The aim here is to find the biaxial strain in the (0001) plane at which Li2NbNi3O8 (P6_3mc) has a density of 4.722 g/cm³, to within 0.010 g/cm³, using SevenNet-l3i5 in SevenNet. The calculations are limited to a fixed set of settings, namely -4.5, -3, -1.5 and 0 %.

Our first run is at −4.5 % and gives 4.981 g/cm³. So far the value is too high. Since stretching a crystal usually lowers its density, the next run moves to the side that this points to, with −1.5 %, and gives 4.797 g/cm³.

From a linear estimate based on the last two runs, the target lies at about −0.3 %. Running at 0 %, the nearest available setting, yields 4.715 g/cm³. This is close enough to the target of 4.722 g/cm³, within the tolerance, and the search ends after three runs.